## Control of the volume per atom of Cu4Ag3 (I4/mmm) by the share of Cu replaced by Pt

The task is to find the share of Cu replaced by Pt at which Cu4Ag3 (I4/mmm) has a volume per atom of 16.2 Å³, within 0.1 Å³, using MACE-MPA-0 in MACE. Calculations are available only at the following settings: 0, 25, 50, 87.5 and 100 %.

The first run, at 100 %, gives 16.5 Å³.

A value that is too high at an extreme setting leaves one direction open. The search moves to 87.5 %, which gives 16.2 Å³. With this value inside the tolerance, the search is complete after two runs.